At what biaxial strain in the (0001) plane does SiTe2 (CdI2 type) have a volume per atom of 27.6 Å³, within 0.1 Å³? r2SCAN+rVV10 runs in the unnamed plane-wave code are used to find out. Runs are possible only at -1.2, 0, +1.2 and +2.4 %.

A first calculation at 0 % returns 28.0 Å³. Because stretching a crystal usually gives it more volume, a value that is too high calls for a move toward −1.2 %. There the result is 27.5 Å³. This lies within the tolerance. Done in two runs.